In this example we search for a value of the pressure. At that value, the lattice parameter a of Li2GaAu (F-43m) should be 5.916 Å, give or take 0.020 Å. We use MS2 in VASP for every run. Only the following settings can be chosen for a run: 0, 5, 10 and 15 GPa.

We begin at 0 GPa. The first run gives 6.141 Å.

The current value is too high. Here the physics helps, since pressure usually shortens the lattice parameters. The next setting is therefore 5 GPa. It gives 6.004 Å.

Draw a straight line through the last two runs. It reaches the target at about 8.2 GPa. The nearest available setting is 10 GPa, which gives 5.910 Å.

The result is close enough to the target of 5.916 Å. We can stop the search now.

Every run we made so far appears in the table below. The runs are listed from first to last.

| pressure (GPa) | a (Å) |
|---|---|
| 0 | 6.141 |
| 5 | 6.004 |
| 10 | 5.910 |